To find the uniaxial strain along z that brings the pressure of Si (diamond) to -2.22 GPa (within 0.20 GPa), I ran a series of PBEsol calculations with the unnamed code. The settings available are -3, -2.5, -2, -1.5, -1, -0.5, +0.5, +1, +1.5, +2, +2.5 and +3 %. No other values can be run.

Starting at +0.5 %, the run gives -0.47 GPa. At this point the result is too high. The physics helps here: stretching a crystal lowers the pressure in it. So +2 % is the sensible next step, and it returns -1.80 GPa. Fitting a straight line to the last two runs suggests +2.47 %. The closest setting on offer is +2.5 %, and the result is -2.22 GPa. The result is within the tolerance around the target, which ends the search after three runs.